Calculations with PET-OMat-S in UPET are used to determine the pressure at which the volume per atom of Si7Ge4PbC4 (P3m1) equals 14.89 Å³, within 0.08 Å³. Calculations are available only at the following settings: 0, 2.5, 5 and 7.5 GPa.

Run 1 is made at 0 GPa and gives 15.89 Å³.

It is known that pressure lowers the volume per atom. As the value was too high, the search moved to 2.5 GPa, and the result was 15.37 Å³.

The linear estimate from the last two runs is about 4.8 GPa. The run is made at 5 GPa, the nearest available setting, and gives 15.10 Å³.

A linear estimate based on the last two runs points to about 6.9 GPa, and the nearest available setting, 7.5 GPa, yields 14.72 Å³.

The search ends without a match. The settings 5 GPa and 7.5 GPa are adjacent, and their results bracket the target of 14.89 Å³, yet both fall outside the tolerance. The closest result, 14.72 Å³, belongs to 7.5 GPa. A straight line between the two results meets the target at approximately 6.4 GPa.